## Screening crystals that contain tin for a target effective electron mass

Which of 9 crystals that contain tin has an effective electron mass of 0.143 mₑ, within 0.008 mₑ? The effective electron mass is calculated for one candidate at a time with SCAN in GPAW. Listed below is the band gap for each candidate, as found in earlier calculations.

| candidate | band gap (eV) |
|---|---|
| SiSn3O8 (R-3) | 2.138 |
| CsSnBr3 (cubic perovskite) | 0.668 |
| HfSnO3 (cubic perovskite) | 2.120 |
| MgSn2SeS2 (I4/mmm) | 0.699 |
| SnC (zinc blende) | 0.934 |
| SnSiO4 (F-43m) | 3.816 |
| Si2Sn2SO7 (Cm) | 1.579 |
| SnSiO4 (Cmmm) | 3.094 |
| SiSn (zinc blende) | 0.743 |

For crystals that contain tin, earlier results point to a trend: a larger band gap mostly comes with a larger effective electron mass. The choice of candidates follows it. Starting with SnSiO4 (Cmmm), the calculation gives 0.298 mₑ. This is too high, so a crystal with a smaller band gap comes next: Si2Sn2SO7, whose band gap is 1.579 eV. It gives 0.331 mₑ. With Si2Sn2SO7, the result moved away from the target, so factors other than the band gap play a part. The search goes on. The next candidate, CsSnBr3, has a smaller band gap (0.668 eV), as the last result was too high. It gives 0.127 mₑ. A straight line through the last two results puts the target at a band gap of about 0.739 eV. Of the candidates left, SiSn comes nearest (0.743 eV), and it gives 0.140 mₑ. The target of 0.143 mₑ is met within the tolerance by this crystal, and no further candidates are needed.